This entry seeks the biaxial strain in the (110) plane at which La4MnFe3Si4 (P-4m2) has a mean nearest-neighbour distance of 2.5589 Å. A deviation of 0.0010 Å is accepted. The runs use PBEsol in VASP. Runs are available only at the following settings: 0, +1.5, +3 and +4.5 %.

A first calculation at 0 % yields 2.5455 Å. It is known that stretching a crystal usually moves its atoms apart. The value reached so far is too low. The next run therefore uses +3 %. Its result is 2.5593 Å. This is close enough to the target. No further runs are needed. By interpolation, the value of 2.5589 Å lies at about +2.91 %.